Here we search among crystals. There are 14 crystals of space group C2/m to choose from. We want a Young's modulus of 77.7 GPa (within 10.0 GPa). Each calculation uses UPET 0.3.1 with PET-OMAD-S and covers one candidate.

The table below lists the mean nearest-neighbour distance for each candidate. These values come from earlier calculations.

```
candidate,mean nearest-neighbour distance (Å)
NbSb2,2.840
Cu2AuSn3,2.632
Zr2Hf5C7,2.306
Hf4ZnGa6Ag,2.709
Hf2TaC3,2.249
V2ZnCdO7,1.784
Sc2GaBiN4,2.189
Al5Tl2,2.826
NaTlSb2Se4,2.868
Ba3Ge2Pb7,3.174
Mg5Cd,3.080
Sc2Al3GaN6,2.070
Sc5In2N7,2.229
TiNbN2,2.132
```

Among crystals of space group C2/m, a larger mean nearest-neighbour distance mostly goes with a lower Young's modulus. This guides our choice.

1. We begin with Sc2GaBiN4. Its calculated Young's modulus is 223.1 GPa.
2. Above the target, so the next candidate should have a larger mean nearest-neighbour distance. Cu2AuSn3, at 2.632 Å, gives 81.0 GPa.

This crystal meets the target, 77.7 GPa, and we stop after two runs.